For NaN3 (R-3m), the biaxial strain in the (0001) plane is varied until the strain normal to the plane reaches −0.506 %, within 0.070 %. Each value comes from PBEsol in VASP 6.6.1. Runs are only possible at the settings -1.6, -0.8, +0.8 and +1.6 %.

The first run, at −0.8 %, gives 0.360 %. A crystal that is stretched in a plane usually gets thinner across it. With the value so far too high, the search continues at +0.8 %, which yields −0.352 %.

The direction was right, the step too short. At +1.6 %, further on, the result is −0.700 %. Between +0.8 % and +1.6 % there is no further setting, and the target −0.506 % lies between their results. Neither is within the tolerance. The closest result is −0.352 %, from +0.8 %. Interpolating linearly, the target would be met at about +1.15 %.

Below is the full list of runs described above, in chronological order.

| strain (%) | normal strain (%) |
|---|---|
| −0.8 | 0.360 |
| 0.8 | −0.352 |
| 1.6 | −0.700 |